The aim is to find which of 13 films with (110) faces has an ionisation energy of 5.181 eV, within 0.100 eV. The ionisation energy is calculated with PBE in Quantum ESPRESSO, one candidate at a time.

The table below gives the band gap of each candidate, taken from earlier calculations.

```json
[
  {"candidate": "InN(110)", "crystal structure": "zinc blende", "film": "12.5 Å", "band gap (eV)": 0.32},
  {"candidate": "SrCa2F6(110)", "crystal structure": "Immm", "film": "6.5 Å", "band gap (eV)": 6.37},
  {"candidate": "Ba2InBi(110)", "crystal structure": "Amm2", "film": "7.2 Å", "band gap (eV)": 0.18},
  {"candidate": "AlSb(110)", "crystal structure": "zinc blende", "film": "17.6 Å", "band gap (eV)": 0.72},
  {"candidate": "HgSe(110)", "crystal structure": "zinc blende", "film": "6.6 Å", "band gap (eV)": 0.64},
  {"candidate": "PbTe(110)", "crystal structure": "rock salt", "film": "18.6 Å", "band gap (eV)": 0.81},
  {"candidate": "ZnS(110)", "crystal structure": "zinc blende", "film": "3.9 Å", "band gap (eV)": 2.83},
  {"candidate": "TlI(110)", "crystal structure": "rock salt", "film": "7.6 Å", "band gap (eV)": 1.86},
  {"candidate": "GaCuSe2(110)", "crystal structure": "I-42d", "film": "4.0 Å", "band gap (eV)": 1.78},
  {"candidate": "Al3SbAs2(110)", "crystal structure": "–", "film": "12 Å, Sb at the surface", "band gap (eV)": 0.52},
  {"candidate": "ScN(110)", "crystal structure": "rock salt", "film": "6.4 Å", "band gap (eV)": 0.99},
  {"candidate": "LiAgF2(110)", "crystal structure": "I-42d", "film": "3.7 Å", "band gap (eV)": 2.91},
  {"candidate": "B2SbP(110)", "crystal structure": "–", "film": "8 Å, P at the surface", "band gap (eV)": 0.16}
]
```

Previous work on films with (110) faces indicates that a larger band gap usually accompanies a higher ionisation energy. This relation helps decide which candidate to try next.

1. Starting with ScN(110), we obtain 3.513 eV.
2. Since the last result is too low, LiAgF2(110) is chosen next for its larger band gap of 2.91 eV. The calculation gives 6.382 eV.
3. A straight line through the last two results puts the target at a band gap of about 2.11 eV. Of the candidates left, TlI(110) (1.86 eV) comes nearest, and it gave 5.204 eV.

With a result of 5.204 eV, TlI(110) meets the target of 5.181 eV. The search took three runs.